This section follows a search for the biaxial strain in the (0001) plane that gives Ga2InBi3 (P3m1) an in-plane stress of 0.728 GPa, within 0.100 GPa, the in-plane stress being calculated with SevenNet-l3i5 in SevenNet. Only the settings -1.6, -0.8, +0.8 and +1.6 % are open to calculation, which means that the value in question has to be located within this fixed set.

A first calculation at +1.6 % yields 0.971 GPa. It is known that more stretching needs more tensile stress. With the current value too high, this fixes the side on which the search must continue, and the run with +0.8 % returned 0.484 GPa. Although the results for +0.8 % and +1.6 %, which are neighbours among the available settings, bracket 0.728 GPa, neither falls within the tolerance, and the search closes without success. The closer result belongs to +1.6 %, at 0.971 GPa, and a linear interpolation places the target at roughly +1.20 %.